For ScGe2SbSe5 (single layer), the biaxial strain in its plane required to bring the mean nearest-neighbour distance to 2.745 Å, within 0.002 Å, was established by a series of PBEsol calculations with GPAW 26.7.0. The available settings are restricted to -2, -1, 0, +1 and +2 %.

A value of 2.726 Å resulted from the initial run at 0 %.

The value obtained so far was too low. Since stretching a crystal usually moves its atoms apart, the search moved to +1 %, which gave 2.736 Å.

Linear estimation from the last two runs gives approximately +1.9 %. The calculation was therefore performed at +2 %, the nearest setting available, and gave 2.746 Å.

With this value, the target is reproduced within the tolerance, and the search was terminated.